# Finding the pressure that sets the density of CuPt (P4/mmm)

For CuPt (P4/mmm), we search for the pressure that gives a density of 15.57 g/cm³ within 0.02 g/cm³. The runs use PBE in GPAW. Calculations are available only at 0, 1.5, 3, 4.5 and 6 GPa.

A first run at 4.5 GPa yields 15.76 g/cm³.

The current result is too high. It is known that pressure raises the density. The search therefore moves to 3 GPa, which gives 15.65 g/cm³.

A straight line through the last two points meets the target near 1.9 GPa. We take 1.5 GPa, the nearest setting, which gives 15.53 g/cm³.

Between the neighbouring settings 1.5 GPa and 3 GPa, the result passes through the target of 15.57 g/cm³. Neither setting is within the tolerance. The nearest result is 15.53 g/cm³ at 1.5 GPa. By linear interpolation, the target would be reached at about 2.0 GPa.